Searching crystals that contain rhodium for a target mean nearest-neighbour distance

This record asks which of 10 crystals that contain rhodium has a mean nearest-neighbour distance of 2.69 Å, to within 0.02 Å. The mean nearest-neighbour distance is calculated for one candidate at a time with PBE in SIESTA 5.4.2.

The candidates and their previously known mean atomic mass are listed here.

```
candidate     structure  mean atomic mass (u)
NiRh5             P-6m2                  95.5
PtRhRu2          I4/mmm                 125.0
Cu2PtRh            P3m1                 106.3
RhIr             P4/mmm                 147.6
YRh           CsCl type                  95.9
RhGe          CsCl type                  87.8
Cs4AgRhC4         P-3m1                  79.0
LaRhSn            P-62m                 120.2
Al6Cu5Rh           Pmmm                  48.5
Rh2P       antifluorite                  78.9
```

Among crystals that contain rhodium, a higher mean atomic mass has mostly gone with a larger mean nearest-neighbour distance in earlier results. The search used this as a guide. A first calculation for Rh2P returns 2.41 Å. As the result falls short of the target, the next candidate has a higher mean atomic mass. LaRhSn (120.2 u) yields 2.95 Å. Draw a straight line through the last two results. It reaches the target near a mean atomic mass of 100.3 u. The closest remaining candidate is YRh (95.9 u), and it gives 2.98 Å. YRh did not follow the expected tendency and moved away from the target, so mean atomic mass is only a partial guide. Further candidates follow. To bring the value down, a candidate with a lower mean atomic mass is needed. Cs4AgRhC4, whose mean atomic mass is 79.0 u, gives 2.27 Å. On a linear estimate the target corresponds to a mean atomic mass of about 89.0 u. Among those left, RhGe lies closest with 87.8 u. Its result is 2.68 Å. As this is close enough to the target of 2.69 Å, no further crystals were examined.